This search seeks the share of Ni replaced by Fe at which the Young's modulus of MnCoNi6 (P4/mmm) equals 233.7 GPa within 2.0 GPa, computed with PET-OMat-S in UPET 0.3.1. Calculations are available only at 0, 16.7, 50 and 83.3 %.

Starting at 83.3 % gives 189.2 GPa. The first run, at an extreme setting, gave a value too low, so only settings on one side remain. 50 % is next and gives 195.4 GPa. Continuing beyond the last setting to 0 % gives 234.1 GPa. This meets the target: 0 % gives 234.1 GPa, after three runs in total. Between the runs, interpolation gives about 0.5 % for exactly 233.7 GPa.

The following table collects all runs above, in order of execution.

| share replaced (%) | Young's modulus (GPa) |
|---|---|
| 83.3 | 189.2 |
| 50 | 195.4 |
| 0 | 234.1 |